**Searching films with (110) faces for a given ionisation energy**

The question: which of 13 films with (110) faces has an ionisation energy of 5.2 eV, within 0.1 eV? We calculate the ionisation energy with WC in GPAW 26.7.0, one candidate at a time. The structures used here had already been relaxed with PBE. The table lists the band gap of each candidate, as known from earlier calculations.

<table>
<tr><th>candidate</th><th>crystal structure</th><th>film</th><th>band gap (eV)</th></tr>
<tr><td>ZnSe2(110)</td><td>Pa-3</td><td>9.0 Å</td><td>0.807</td></tr>
<tr><td>SnS2(110)</td><td>Fd-3m</td><td>5.3 Å</td><td>1.095</td></tr>
<tr><td>GaP(110)</td><td>zinc blende</td><td>7.8 Å</td><td>1.286</td></tr>
<tr><td>CaSO4(110)</td><td>F-43m</td><td>9.1 Å</td><td>4.197</td></tr>
<tr><td>GaN(110)</td><td>–</td><td>8 Å, Ga at the surface</td><td>1.444</td></tr>
<tr><td>K2BrCl(110)</td><td>P4/mmm</td><td>13.1 Å</td><td>4.601</td></tr>
<tr><td>InAs(110)</td><td>zinc blende</td><td>6.6 Å</td><td>0.489</td></tr>
<tr><td>SiO2(110)</td><td>C222_1</td><td>13.1 Å</td><td>1.655</td></tr>
<tr><td>GaAs(110)</td><td>zinc blende</td><td>16.3 Å</td><td>0.710</td></tr>
<tr><td>CdSe(110)</td><td>zinc blende</td><td>13.2 Å</td><td>1.065</td></tr>
<tr><td>BP(110)</td><td>zinc blende</td><td>11.3 Å</td><td>0.238</td></tr>
<tr><td>InSb(110)</td><td>zinc blende</td><td>11.7 Å</td><td>0.473</td></tr>
<tr><td>ZnTe(110)</td><td>zinc blende</td><td>13.1 Å</td><td>1.515</td></tr>
</table>

We can use a trend from earlier results. For films with (110) faces, the ionisation energy is mostly higher where the band gap is larger.

Starting with GaP(110), we get 5.4 eV. Too high, so we move to a smaller band gap and try ZnSe2(110) (0.807 eV), which gives 5.2 eV. That is within the tolerance, so the search is over.